# Locating the pressure at which ZrCo2Si2 (I4/mmm) reached the desired elastic constant C33

Calculations with PET-OMAD-S in UPET were made to find at which pressure the elastic constant C33 of ZrCo2Si2 (I4/mmm) would come to 421.6 GPa, with a tolerance of 6.0 GPa. Calculations could be performed at 0, 5, 10, 15 and 20 GPa, and at these settings alone.

The search began at 0 GPa, where the value came out at 322.6 GPa.

A value that was too low came from the first run, which had used the outermost setting. This left settings on a single side, and the run with 10 GPa that came next gave 389.9 GPa.

A linear estimate from the last two runs placed the target near 14.7 GPa. The run was made at the nearest available setting, 15 GPa, and gave 419.8 GPa.

The result was therefore close enough to the target of 421.6 GPa, and no further runs were made.